Finding the thickness of a film with (001) faces that gives Na3SbSe4 (I-43m) a desired electron affinity

For Na3SbSe4 (I-43m), the thickness of a film with (001) faces is sought at which its electron affinity comes to 4.596 eV, within 0.010 eV, by means of PBEsol calculations performed with GPAW. Calculations are available only at 7.4, 11.1, 14.8 and 18.5 Å, so the answer can be given only in terms of these settings.

The search begins at 7.4 Å, where the calculation yields 4.356 eV. With the first run at one end of the range producing a value that was too low, only settings lying on one side were left to examine. Of these, 11.1 Å came next, and the result was 4.495 eV. Since the step moved towards the target but did not reach it, the next run goes further in the same direction, to 14.8 Å, and returns 4.544 eV. Continuing in the same direction, since the last step did not go far enough, the next run at 18.5 Å gives 4.592 eV. This falls within the tolerance around the target of 4.596 eV, so the search closes after four runs.